The strain normal to the plane of AlMo3C2 (P6_3/mmc) depends on the biaxial strain in the (0001) plane. Which biaxial strain in the (0001) plane gives 1.19 %, within 0.20 %? PET-OMAD-S calculations in UPET are used to find out. Runs are available only at -2.4, -1.2, +1.2 and +2.4 %.

Starting at +2.4 % gives -2.52 %. So far the value is too low. The search moves to -1.2 % because a crystal that is stretched in a plane usually gets thinner across it. Result: 1.18 %. This is within the tolerance. The search ends.